Goal: a longitudinal speed of sound of 3.979 km/s for CsCl (CsCl type), within 0.060 km/s, by adjusting the pressure. Calculations: PBEsol, VASP 6.6.1. Runs are possible at 0, 1.5, 3, 4.5 and 6 GPa and at no other settings.

Starting at 0 GPa, I get 2.833 km/s. Since the starting setting was already an extreme one and the result was too low, I could only move in one direction. The next run, with 1.5 GPa, gives 3.212 km/s. From a linear estimate over the last two runs, the target should be near 4.5 GPa. The nearest setting I can use is 4.5 GPa: 3.742 km/s. Drawing a straight line through the last two results puts the target near 5.8 GPa. So next is 6 GPa, giving 3.938 km/s. The target of 3.979 km/s is met within the tolerance, and the search stops.

All runs mentioned so far, in the order I made them:

| pressure (GPa) | longitudinal speed of sound (km/s) |
|---|---|
| 0 | 2.833 |
| 1.5 | 3.212 |
| 4.5 | 3.742 |
| 6 | 3.938 |